**Screening crystals of space group P2_1/c for a prescribed formation energy**

The aim is to find, among 10 crystals of space group P2_1/c, a crystal whose formation energy is -2.07 eV/atom within 0.08 eV/atom. Each candidate is calculated in turn with PBE in VASP 6.6.1. Below, each candidate is listed with its known mean atomic mass.

| candidate | mean atomic mass (u) |
|---|---|
| Tm3Mn3C | 97.66 |
| Sr2FeP3 | 54.00 |
| RhSi | 65.50 |
| ZrGeO4 | 37.98 |
| Ba3VP3 | 79.41 |
| CsGaSe3 | 87.91 |
| Nd2Fe3Si2 | 73.17 |
| LaScAl2O6 | 33.38 |
| RbPrMnS4 | 58.51 |
| TeSeO6 | 37.82 |

Earlier results are available for crystals of space group P2_1/c. They show that the formation energy mostly rises with the mean atomic mass, so a higher mean atomic mass points to a higher formation energy. This guides the selection.

Starting with Tm3Mn3C, the result is 0.03 eV/atom.

The value lies above the target. The next choice is Sr2FeP3, with a lower mean atomic mass of 54.00 u. It gives -0.74 eV/atom.

This result is too high, so the next candidate should have a lower mean atomic mass. It is LaScAl2O6, with a mean atomic mass of 33.38 u, and gives -3.09 eV/atom.

The last two results, joined by a straight line, point to a mean atomic mass of about 42.33 u. ZrGeO4 is nearest among those left (37.98 u) and gives -2.44 eV/atom.

By the search rule and the results so far, the wanted crystal should have a mean atomic mass from 37.98 u to 54.00 u. Among the untried candidates, none has a mean atomic mass in this range. The search therefore ends here. The closest result is -2.44 eV/atom, obtained for ZrGeO4.